# Determination of the biaxial strain in the (11-20) plane at which Ge3Sn (P3m1) attains a target density

The biaxial strain in the (11-20) plane at which the density of Ge3Sn (P3m1) reaches 5.55 g/cm³, within 0.01 g/cm³, was sought by calculations at the LDA level with VASP. The accessible settings are restricted to 0, +0.5, +1 and +1.5 %, and no runs are possible at any other value.

The first run, at +1.5 %, gave 5.47 g/cm³.

So far the result is too low. It is known that stretching a crystal usually lowers its density. Accordingly, +0.5 % is chosen as the next setting, and 5.55 g/cm³ is obtained. This lies within the tolerance, and the search is ended.